Tuning the longitudinal speed of sound of Al4SbAs3 (Pmm2) through the share of Al replaced by Ga

We now ask at which share of Al replaced by Ga the longitudinal speed of sound of Al4SbAs3 (Pmm2) reaches 4.94 km/s, to within 0.03 km/s, and we answer this with calculations using PET-MAD-S 1.6 in UPET. Here the choice is limited: a run can be performed at 0, 25, 50 and 75 %, and at no other setting.

Starting at 75 %, we obtain 4.74 km/s. A value that is too low at an end of the range tells us which way to go, since settings exist on one side only. The next step is 25 %, and this run gives 5.13 km/s. By a linear estimate from the last two runs, the target should lie at about 49 %. The run at 50 %, the nearest setting available, gives 4.92 km/s. With 4.92 km/s at 50 %, the target of 4.94 km/s is reached, and the search ends after three runs.